Goal: find the biaxial strain in the (0001) plane at which the strain normal to the plane of Zn2SeS (P3m1) reaches -0.753 %, within 0.200 %. Calculated with PBEsol in VASP. We can compute at -2.4, -1.2, +1.2 and +2.4 % and at no other settings.

Run 1, at -2.4 %, gives 1.578 %.

The result is too high. From physics, a crystal that is stretched in a plane usually gets thinner across it. So the search goes to +1.2 %. It gives -0.761 %. That is within the tolerance. We stop here.